Finding the strain along [010] under uniaxial stress that gives Ni8SiGe3 (Pmm2) a chosen uniaxial stress

At which strain along [010] under uniaxial stress does the uniaxial stress of Ni8SiGe3 (Pmm2) reach 3.706 GPa, to within 0.400 GPa? Calculations with PBEsol in VASP are used to find out. Only the settings -1.5, -0.75, +0.75 and +1.5 % are available for calculation.

The search starts at +0.75 %. The result there is 2.014 GPa. So far the result is too low. Given that more stretching needs more tensile stress, the setting on the side indicated is +1.5 %, and it yields 3.847 GPa. The value lies inside the tolerance, so the search finishes with two runs. Between the runs, the value should equal 3.706 GPa exactly at about +1.442 %, by interpolation.